The maximum zone-centre vibration frequency of Li8HfO6 (R-3) was calculated with SevenNet at the SevenNet-0 level for several values of the share of Li replaced by Na, until a value of 626.72 cm⁻¹ was reached within 4.00 cm⁻¹. The search is limited to the values 12.5, 62.5, 75 and 100 %, at which calculations can be performed.

The first calculation, performed at 100 %, yielded 561.15 cm⁻¹. The first run was performed at an end of the range of settings and fell short of the target. The remaining candidates therefore lay on one side only, and the calculation was repeated with 75 %, giving 598.70 cm⁻¹.

The target is reached at about 56 % according to a straight line through the last two results. At 62.5 %, the closest available setting, 625.74 cm⁻¹ was found. The target of 626.72 cm⁻¹ is thus met within the tolerance, and the search was concluded after three runs.